### Biaxial strain in the (0001) plane needed for a target mean nearest-neighbour distance of In4SbAs3 (P3m1)

The question is at which biaxial strain in the (0001) plane the mean nearest-neighbour distance of In4SbAs3 (P3m1) comes to 2.6558 Å, within 0.0007 Å. The runs use GFN1-xTB in tblite. The available settings are -1.6, -0.8, 0, +0.8 and +1.6 %. No other setting can be run.

Start at −1.6 %. The run gives 2.6477 Å. Result so far: too low. From physics, stretching a crystal usually moves its atoms apart. The search therefore continues with −0.8 %, which gives 2.6526 Å. A linear estimate from the last two runs gives about −0.28 %. The run is made at 0 %, the nearest setting. Result: 2.6554 Å. This is within the tolerance. The search ends.